Search among 12 crystals that contain platinum for a density of states near the Fermi level of 0.40 states/eV per atom within 0.04 states/eV per atom, calculating one candidate at a time with r2SCAN-L in VASP 6.6.1.

Mean nearest-neighbour distance for each candidate, from earlier calculations:

```
candidate           mean nearest-neighbour distance (Å)
Al3NiCuPt (P4mm)                                   2.55
Nb3Pt (Pm-3n)                                      2.67
Ta3Pt (Pm-3n)                                      2.67
TiPt (R-3m)                                        2.76
Hf3Pt (Pm-3n)                                      2.77
FePt (P4/mmm)                                      2.70
Pt3Rh (Cu3Au type)                                 2.79
PtSi (Pnma)                                        2.43
NbPt (R-3m)                                        2.86
V7Pt (Im-3m)                                       2.60
Al3NiPtRu (P4mm)                                   2.55
Al4Ni3Pt (Cmmm)                                    2.51
```

Among crystals that contain platinum, a larger mean nearest-neighbour distance has mostly gone with a higher density of states near the Fermi level in earlier results. The choice follows this.

1. The first candidate, NbPt, gives 0.80 states/eV per atom.
2. To bring the result down, TiPt was tried, having a smaller mean nearest-neighbour distance of 2.76 Å. It gives 1.35 states/eV per atom.
3. TiPt moved away from the target, against the rule of thumb, so mean nearest-neighbour distance is not all that counts. The search continues. To bring the result down, Al4Ni3Pt was tried, having a smaller mean nearest-neighbour distance of 2.51 Å. It gives 0.38 states/eV per atom.

This is the crystal sought, found after three runs.